**Search for a target elastic constant C33 among crystals of three elements**

This entry documents a search among 15 crystals of three elements for an elastic constant C33 of 176 GPa (tolerance 10 GPa), evaluating candidates individually with MACE-MPA-0 in MACE.

The table below lists, for each candidate, the mean nearest-neighbour distance obtained in earlier calculations.

| candidate | mean nearest-neighbour distance (Å) |
|---|---|
| CsLaBi (I4/mmm) | 3.62 |
| ZrWC2 (P3m1) | 2.11 |
| InAg6Sn (P4/mmm) | 3.00 |
| Ti7Al4Cu3 (P4mm) | 2.76 |
| ScAuSn (P6_3/mmc) | 2.87 |
| AlCuTe2 (R3m) | 2.60 |
| Y2SeO2 (P-3m1) | 2.43 |
| ZnCdO2 (P3m1) | 2.05 |
| NbCo6Mo (P-6m2) | 2.50 |
| HfAlN (P31m) | 2.11 |
| CaIn2Si2 (P4mm) | 2.80 |
| AlGa2Sb3 (P3m1) | 2.68 |
| SrPBr (I4mm) | 2.68 |
| AlGaRu2 (P4/mmm) | 2.62 |
| Fe4Co3Pt (P4/mmm) | 2.50 |

Among crystals of three elements, a larger mean nearest-neighbour distance has mostly gone with a lower elastic constant C33 in earlier results, and the search uses this as a guide. Calculated first, AlCuTe2 has an elastic constant C33 of 78 GPa. Too low, so the search moves to a smaller mean nearest-neighbour distance. Y2SeO2, with 2.43 Å, gives 180 GPa. The search therefore ends with this crystal, having required two runs in total.